At what share of Cd replaced by Hg does the lattice parameter c of CdS (wurtzite) reach 6.73 Å, within 0.01 Å? Calculations with PBEsol in Quantum ESPRESSO answer this. Calculations can be done for 0, 33.3, 50, 83.3 and 100 % and for no other setting.

At 50 %, the result is 6.76 Å. The value is too high. One run cannot tell the direction. We try 33.3 % next and get 6.75 Å.

The last step went the right way, but not far enough. We go further, to 0 %, and get 6.72 Å. The target is 6.73 Å, and this result lies within the tolerance. We stop here.